To find the share of Pb replaced by Sn that gives Pb (fcc) a volume per atom of 30.9 Å³ within 0.2 Å³, I ran a series of PBEsol calculations with CP2K. Only a fixed set of settings could be run, namely 0, 25, 50, 75 and 100 %.

The starting point was 100 %, where the value came out as 28.0 Å³. Since the first result, taken at the outermost setting, was too low, only one direction was left to explore. The next run used 50 % and returned 29.9 Å³.

From a straight line through the previous two runs, I estimated about 24 %. The nearest setting available was 25 %, where the value came out as 30.8 Å³. The result meets the target of 30.9 Å³ within the tolerance, which ended the search after three runs.

The runs described above are listed below in the order in which I carried them out.

```
share replaced (%)  volume per atom (Å³)
100                                 28.0
50                                  29.9
25                                  30.8
```